### Screening of crystals of four elements for a specified effective hole mass

To determine which of 14 crystals of four elements has an effective hole mass of 0.555 mₑ (tolerance 0.060 mₑ), successive HSE06 calculations were performed in the unnamed code, one candidate at a time. For reference, the previously calculated minimum direct gap of each candidate is given in the table.

| candidate | structure | minimum direct gap (eV) |
|---|---|---|
| YInCO | P6_3mc | 1.99 |
| Cd2Ge2AsP3 | C2 | 1.35 |
| Al5Ga3Sb4As4 | Cm | 0.72 |
| Ga3AuAs2Se2 | P-4m2 | 0.36 |
| TiGeN2O | Cc | 4.08 |
| YBiSeO2 | Cmcm | 2.84 |
| Ca3MgC4N8 | R-3m | 5.25 |
| Al4GeSb2Se | I-42m | 1.38 |
| YScCO | P6_3mc | 2.16 |
| SrMoTeO6 | P312 | 2.03 |
| MgGaInTe4 | I-4 | 2.14 |
| Sc3AgAs2Se2 | P-4m2 | 2.30 |
| K2GaInS4 | I-4 | 3.32 |
| AlGaIn2Sb4 | R3m | 0.43 |

For crystals of four elements, previous calculations indicate that those with a larger minimum direct gap mostly also have a larger effective hole mass, and the next candidate was chosen on this basis.

The initial candidate was K2GaInS4, whose effective hole mass came out at 0.855 mₑ. Since the value was too high, Sc3AgAs2Se2 was calculated next, its minimum direct gap of 2.30 eV being smaller. The result was 1.022 mₑ. Sc3AgAs2Se2 did not follow the expected trend and moved the result away from the target. Since the minimum direct gap evidently does not account for everything, further candidates were calculated. To lower the value, a candidate with a smaller minimum direct gap was selected. Al4GeSb2Se, with 1.38 eV, gave 0.230 mₑ. Linear estimation from the two most recent results points to a minimum direct gap of about 1.76 eV. Among the remaining crystals, YInCO, with 1.99 eV, is closest and gave 0.523 mₑ. As the value lies within the tolerance, this is the crystal sought, found after four runs.